This entry records a search for the strain along [110] under uniaxial stress at which K2TaSbO6 (P4/mmm) has a band gap of 1.273 eV, to within 0.010 eV. All runs use r2SCAN in VASP. No settings other than 0, +1, +2 and +3 % could be computed in this series.

The series began at +1 %, with a result of 1.208 eV. The value falls short of the target, and one run alone does not indicate the direction. A second run at 0 % gave 1.277 eV. The run at 0 % gives 1.277 eV, which satisfies the target. This concludes the search, which required two runs.